**Selection of crystals that contain zinc by elastic constant C11**

Among 9 crystals that contain zinc, one is sought whose elastic constant C11 lies within 6.00 GPa of 125.31 GPa. Candidates are calculated one after the other, using SevenNet-l3i5 in SevenNet.

The mean nearest-neighbour distances of the candidates come from earlier calculations. They are as follows.

```
candidate              mean nearest-neighbour distance (Å)
Lu4Zn2CuIr (R-3m)                                   2.9394
MgZnCd2S4 (P3m1)                                    2.4562
Zr2TiZn (R-3m)                                      2.9491
Mg2ZnGeO4 (P4mm)                                    2.0995
ZnPtSi (half-Heusler)                               2.5469
MgZnO2 (R3m)                                        1.9951
MgZnGe2O6 (R3)                                      1.9236
NaEuZn2 (P4/mmm)                                    3.2001
Zn2AlInO5 (P6_3/mmc)                                1.9734
```

For crystals that contain zinc, the elastic constant C11 mostly falls as the mean nearest-neighbour distance rises. Earlier results show this. The choice of the next candidate follows it.

1. The first run is for Lu4Zn2CuIr. Its elastic constant C11 is 117.44 GPa.
2. Below the target. The search turns to ZnPtSi, whose mean nearest-neighbour distance is 2.5469 Å, a smaller value. Its result is 120.20 GPa.

This crystal is the one sought. The search ends.